The aim is to find, among 12 crystals that contain gold, one with a band gap of 1.477 eV to within 0.100 eV. Each candidate is calculated in turn with HSE06 in VASP. The crystal structures had been relaxed with PBE before these calculations.

The known mean atomic mass of all candidates is listed in the following table.

| candidate | mean atomic mass (u) |
|---|---|
| RbKAu2 (Heusler) | 129.63 |
| AuBiTe2 (P3m1) | 165.29 |
| Lu3ScAu4Sn4 (P-43m) | 152.72 |
| Cs2Au2I3Cl3 (Fmm2) | 114.68 |
| Cs2InAuBr6 (I4/mmm) | 105.70 |
| K2NaLiAu4S4 (Imm2) | 85.35 |
| K2AuSb (Cmcm) | 99.23 |
| Au3Bi2PS6 (P-3m1) | 102.68 |
| CsAu3O2 (P-3m1) | 125.97 |
| Au2Bi (cubic Laves) | 200.97 |
| CsAuBr3 (C2/m) | 113.92 |
| LuSc3Au4Sn4 (P-43m) | 131.05 |

Earlier results for crystals that contain gold show that those with a higher mean atomic mass mostly have a smaller band gap. This guides the choice of candidates. First, LuSc3Au4Sn4: the result is 0.299 eV. Too low. The next choice is Au3Bi2PS6, whose mean atomic mass of 102.68 u is lower, and its result is 0.000 eV. With Au3Bi2PS6, the result moved away from the target despite its mean atomic mass. The mean atomic mass is therefore not all that counts, and we continue. Since the value is below the target, we turn to K2NaLiAu4S4, with a lower mean atomic mass of 85.35 u. It returns 3.169 eV. A linear estimate from the last two results gives a mean atomic mass of about 94.60 u. The closest remaining candidate is K2AuSb, at 99.23 u, which yields 1.538 eV. The result is close enough to 1.477 eV, and this crystal completes the search.